Which of 11 crystals that contain sodium has a density of 2.6 g/cm³, within 0.1 g/cm³? The density is calculated with PET-OMAD-S in UPET 0.3.1 for one candidate at a time.

For each candidate the mean atomic mass is known in advance:

\begin{tabular}{lr}
\hline
candidate & mean atomic mass (u) \\
\hline
Na2Se (Pn-3m) & 41.65 \\
KNaAl2Ge2 (P4mm) & 43.55 \\
NaLi3S2 (Pn-3m) & 17.99 \\
NaAg2SbTe4 (I-42m) & 108.86 \\
NaLiLa2Se4 (P4/mmm) & 77.95 \\
Na4MgCd (I422) & 38.11 \\
NaLi3 (Fm-3m) & 10.95 \\
Na7LiSe4 (P-43m) & 40.31 \\
Ba2NaCa4LiN2 (Amm2) & 49.29 \\
Na2In2SeS3 (Cm) & 56.35 \\
CsNaI2 (P4/mmm) & 102.42 \\
\hline
\end{tabular}

Among crystals that contain sodium, a higher mean atomic mass mostly goes with a higher density, according to earlier results. The search uses this.

First candidate: Na2In2SeS3. Its density is 4.3 g/cm³.

Above target. NaLi3, whose mean atomic mass is lower at 10.95 u, gives 0.7 g/cm³.

Linear estimate: target at mean atomic mass ≈ 34.91 u. The closest remaining candidate, Na4MgCd at 38.11 u, gives 2.1 g/cm³.

From a straight line through the last two points, the target corresponds to a mean atomic mass of about 47.81 u. Ba2NaCa4LiN2, at 49.29 u, comes nearest among those left and yields 2.5 g/cm³.

This crystal matches the target of 2.6 g/cm³. The search ends after four runs.